Using PBE+D2 in Quantum ESPRESSO, we will search for the biaxial strain in the (11-20) plane at which the density of Te (P3_221) comes to 6.63 g/cm³, allowing a deviation of 0.02 g/cm³. You cannot pick any value you like here. Runs are possible at -2, -1, 0, +1 and +2 %, and at no other settings.

The first calculation, at +2 %, gives 6.39 g/cm³. So far the value is too low. Since stretching a crystal usually lowers its density, the next setting should lie on the side this points to, so we try 0 %. It gives 6.55 g/cm³. From the last two runs, a linear estimate puts the target at roughly −1.0 %. We take −1 %, the nearest available setting, and obtain 6.64 g/cm³. Here the result matches the target of 6.63 g/cm³ within the tolerance, and the search ends.